# Tuning the density of WC (WC type) through the biaxial strain in the (0001) plane

Which biaxial strain in the (0001) plane brings the density of WC (WC type) to 15.91 g/cm³, give or take 0.04 g/cm³? Runs with PBE in VASP settle it. The available runs cover -3, -2, -1 and 0 % and nothing in between.

A first run at 0 % returns 15.41 g/cm³. It is known that stretching a crystal usually lowers its density. With the current value too low, the search moves to -2 % and obtains 15.92 g/cm³. This result falls inside the tolerance, and the search stops here. By interpolation between the runs, the setting for exactly 15.91 g/cm³ is roughly -1.96 %.